Target: a minimum direct gap of 0.341 eV, within 0.040 eV. Candidates: 10 crystals with the half-Heusler structure that contain antimony. Method: WC in Elk, one candidate per run. All calculations use structures previously relaxed with PBEsol. Each candidate's mean atomic mass is known in advance and listed below.

```
candidate,mean atomic mass (u)
TiCoSb,76.19
ScNiSb,75.14
YNiSb,89.79
ZrCoSb,90.64
VFeSb,76.18
YPtSb,135.25
LiMgSb,51.00
LuNiSb,118.47
ScPdSb,91.05
LuPdSb,134.38
```

Among crystals with the half-Heusler structure that contain antimony, earlier results link a higher mean atomic mass to a smaller minimum direct gap in most cases. The search uses this.

Candidate one is LuNiSb, at 1.218 eV. Above the target. Next is YPtSb, whose mean atomic mass is higher at 135.25 u, giving 0.322 eV. This crystal is the one sought, and the search ends.